Using PBEsol in GPAW, we search for the pressure at which the lattice parameter c of Ta3Si5 (P4/mmm) equals 7.23 Å, give or take 0.01 Å. Calculations are available only at 0, 5, 10 and 15 GPa, so the answer has to be one of these settings.

A first calculation at 10 GPa yields 7.27 Å.

At present the result is too high. We know that pressure usually shortens the lattice parameters, and this points towards 15 GPa. That setting gives 7.23 Å.

With 7.23 Å at 15 GPa, the target of 7.23 Å is met, after two runs.